Calculations with PBEsol (GPAW) were used to establish which strain along [111] under uniaxial stress brings the density of GePb (zinc blende) to 7.44 g/cm³, with a tolerance of 0.01 g/cm³. Only the settings -1.6, -0.8, 0, +0.8 and +1.6 % were accessible in the calculations.

Starting at 0 %, the calculation yields 7.40 g/cm³. The value obtained so far is too low. Since stretching a crystal usually lowers its density, the next run uses −0.8 %, which gives 7.44 g/cm³. This lies within the tolerance, so the search ends here.